The target is a volume per atom of 13.63 Å³, within 0.30 Å³. There are 11 crystals of space group R-3c to choose from. Each is calculated in turn with CHGNet 0.3.0 in the chgnet package. The table below gives the mean atomic mass of each candidate, which is already known.

```
candidate  mean atomic mass (u)
AlBO3                        17
FeF3                         28
InBO3                        35
LiTaO3                       47
Ca3TiNiO6                    29
Al2S3                        30
Al2Te3                       87
AgNO3                        34
Sr3CoIrO6                    55
GaBO3                        26
Ti2O3                        29
```

For crystals of space group R-3c, earlier results link the mean atomic mass and the volume per atom. A higher mean atomic mass mostly means a larger volume per atom. The choice of candidates follows this rule.

1. The first candidate is GaBO3. Its volume per atom comes out at 8.92 Å³.
2. This is too low, so the next candidate has a higher mean atomic mass: InBO3, with 35 u. It gives 10.94 Å³.
3. A straight line through the last two results puts the target at a mean atomic mass of about 47 u. Of the candidates left, LiTaO3 comes nearest, with 47 u. It gives 11.01 Å³.
4. This is under the target. Next is Sr3CoIrO6, with a higher mean atomic mass of 55 u. The result is 13.90 Å³.

The value fits the target within the tolerance. The search ends after four runs.